# Search of crystals of space group P3m1 for a crystal of given estimated Vickers hardness

This brief looks among 11 crystals of space group P3m1 for one with an estimated Vickers hardness of 12.7 GPa, with a tolerance of 0.3 GPa. Runs use r2SCAN in VASP 6.6.1, one candidate at a time.

For each candidate, the volume per atom is already known from earlier calculations:

| candidate | volume per atom (Å³) |
|---|---|
| In3P2N | 22.179 |
| Al2InSbAs2 | 26.685 |
| Ga2SbAs | 25.805 |
| Al3P2N | 16.845 |
| GaB2As3 | 16.557 |
| B3P2N | 9.791 |
| Ga3P2N | 17.212 |
| GaIn2N3 | 14.233 |
| AlGaInAs3 | 24.648 |
| Ga2InP3 | 21.999 |
| Ga2InN3 | 12.801 |

Guide for the choice: in earlier results for crystals of space group P3m1, crystals with a larger volume per atom have mostly had a lower estimated Vickers hardness.

I start with B3P2N, which gives 23.3 GPa. That is too high, so I turn to a crystal with a larger volume per atom: Ga2InP3, at 21.999 Å³. It gives 7.2 GPa. Drawing a straight line through the last two points, I expect the target at a volume per atom of roughly 17.829 Å³. I pick Ga3P2N (17.212 Å³) and get 8.8 GPa. Below the target, so the next candidate should have a smaller volume per atom. Ga2InN3, at 12.801 Å³, gives 12.4 GPa. This is the crystal I was looking for, so the search ends here.